Screening crystals of four elements by shear modulus: a guide for beginners

Here we search among 14 crystals of four elements for a crystal with a shear modulus of 23.14 GPa, give or take 3.00 GPa. Each candidate is calculated separately with PET-MAD-S 1.6 in UPET 0.3.1.

Before we start, it helps to look at what earlier calculations tell us. The following table gives the mean nearest-neighbour distance for each candidate.

```
candidate,structure,mean nearest-neighbour distance (Å)
Mg3CdTe3Se,Pmm2,2.70
AlGa2AsP2,Cm,2.38
Ba2MgWO6,Fm-3m,2.14
Al2Ga2SbAs3,Fmm2,2.49
AlGaInP3,I4mm,2.44
Cs2CuBiBr6,P4/mmm,2.93
Cs4Hg2TeS3,Pm,2.86
Zn8TeSe2S5,Pm,2.37
Sc2AlGaSb4,P4/mmm,2.91
KCuAgI3,Pmm2,2.87
Mg6TeSeS4,P3m1,2.49
Li3TlTeSe2,P4/mmm,2.82
ZrTi3Si4Ge4,C2,2.57
AlGaCu2Te4,I-4,2.59
```

To choose among the candidates, we rely on earlier results for crystals of four elements. In those, a larger mean nearest-neighbour distance has mostly been accompanied by a lower shear modulus. A first calculation for Cs4Hg2TeS3 gives 3.74 GPa. This is too low, so we next try a crystal with a smaller mean nearest-neighbour distance: Mg3CdTe3Se, whose mean nearest-neighbour distance is 2.70 Å. It gives 13.56 GPa. A linear estimate from the last two results gives a mean nearest-neighbour distance of about 2.54 Å. The closest remaining candidate is ZrTi3Si4Ge4, at 2.57 Å. The result is 83.13 GPa. Estimate by straight line: mean nearest-neighbour distance ≈ 2.68 Å. Next AlGaCu2Te4 (2.59 Å): 23.51 GPa. Since this result falls within the tolerance, we have found the crystal that matches 23.14 GPa, after four runs.